Finding the right share of Ta replaced by Nb for the band gap of Ta2O5 (Pbam)

Which share of Ta replaced by Nb puts the band gap of Ta2O5 (Pbam) at 3.083 eV, allowing 0.020 eV either way? Runs with r2SCAN in VASP provide the answer. Runs were possible at a fixed set of values, namely 0, 25, 50, 75 and 100 %.

The search begins at 25 %, which gives 3.295 eV. The value is too high. One run cannot tell us the direction, so we try 0 % next. The result is 3.469 eV. A straight line through the last two runs reaches the target at about 55 %. The nearest available setting is 50 %, which gives 3.176 eV. By a linear estimate, the target lies near 66 %. The next run uses the closest setting, 75 %. It returns 3.079 eV. This meets the target closely enough, and the search ends.